## Screening crystals that contain selenium for a target minimum direct gap

Problem: which of 10 crystals that contain selenium has a minimum direct gap of 0.61 eV, to within 0.08 eV? We calculate the minimum direct gap with HSEsol in VASP, one candidate at a time. Each crystal structure was first relaxed with PBEsol, and the calculations started from these geometries. As a guide we use the mean atomic mass, known for all candidates and listed below.

```
candidate   structure  mean atomic mass (u)
Pb5Te2Se2S       Imm2                   148
ZrSe2        P4_2/nmc                    83
AgBiSe2          R-3m                   119
ZrHfSe2S2          C2                    82
Zn6Se5S          P3m1                    68
ZrHf2TiSe8      I-42m                    94
RbLaSe2          R-3m                    96
Si2GeSnSe8         P2                    73
ZnHgTeSe         Pmm2                   118
RbNbSe3          Amm2                    83
```

What we know from crystals that contain selenium is that a higher mean atomic mass tends to come with a smaller minimum direct gap. The choice of candidates follows from this.

The first calculation, for AgBiSe2, gives 1.23 eV. The value exceeds the target. Next is Pb5Te2Se2S, with a higher mean atomic mass, namely 148 u. The calculation gives 0.63 eV. This is the crystal that meets the target of 0.61 eV, so the search is complete.